We determine at what pressure the density of Zn2Hg2TeSe3 (Pm) comes to 7.002 g/cm³ within a tolerance of 0.050 g/cm³. The calculations are carried out with PET-MAD-S 1.6+D3(BJ) in UPET. The setup permits computations at 0, 2, 4 and 6 GPa, and no further settings are included in the series.

The first run, at 2 GPa, gives 7.163 g/cm³.

As the current result is too high and pressure raises the density, the search continues on the side this indicates, with 0 GPa. That run gives 6.906 g/cm³.

Between the neighbouring settings 0 GPa and 2 GPa the result passes the target of 7.002 g/cm³, but neither lies within the tolerance, so no setting is found. The nearest is 0 GPa, which gives 6.906 g/cm³. A linear interpolation between the two results reaches the target at roughly 0.7 GPa.